Identification of a crystal with a specified minimum direct gap among crystals of space group P2_1 that contain oxygen

Among 11 crystals of space group P2_1 that contain oxygen, one with a minimum direct gap of 5.94 eV, within 0.10 eV, is sought. The minimum direct gap is calculated for one candidate at a time at the PBE0@PBE level with GPAW 26.7.0. The crystal structures were not relaxed in these calculations but taken from a prior relaxation with PBEsol.

The candidates are listed below together with their known mean atomic masses.

\begin{tabular}{lr}
\hline
candidate & mean atomic mass (u) \\
\hline
CaLiSiHO4 & 17.51 \\
Cd3Se3O10 & 45.88 \\
ZrHfO4 & 55.62 \\
LuNbO4 & 55.31 \\
SiGeN2O & 28.95 \\
SnSiO4 & 35.13 \\
AlNO4 & 17.50 \\
YTaO4 & 55.64 \\
CaLiGeHO4 & 23.08 \\
YNbO4 & 40.97 \\
AlPO4 & 20.33 \\
\hline
\end{tabular}

Among crystals of space group P2_1 that contain oxygen, a smaller minimum direct gap has mostly been found together with a higher mean atomic mass in earlier work. The selection is guided accordingly.

Calculation of the first candidate, CaLiSiHO4, gives 7.82 eV. A higher mean atomic mass is sought next because the value is too high, and YNbO4, with a mean atomic mass of 40.97 u, gives 5.58 eV. A straight line through the last two results places the target at a mean atomic mass of about 37.20 u. Of the remaining candidates, SnSiO4 (35.13 u) lies closest and gives 5.14 eV. Against the rule of thumb, SnSiO4 gives a value further from the target. The mean atomic mass is therefore not the only relevant factor, and further candidates are examined. As the result is too low, CaLiGeHO4 is calculated next, its mean atomic mass of 23.08 u being lower. It yields 6.78 eV. Taking a straight line through the preceding two results, a mean atomic mass near 29.25 u is predicted. Among the remaining crystals, SiGeN2O (28.95 u) is nearest and yields 6.04 eV. The target of 5.94 eV is thus met by this crystal, and no further candidates were examined.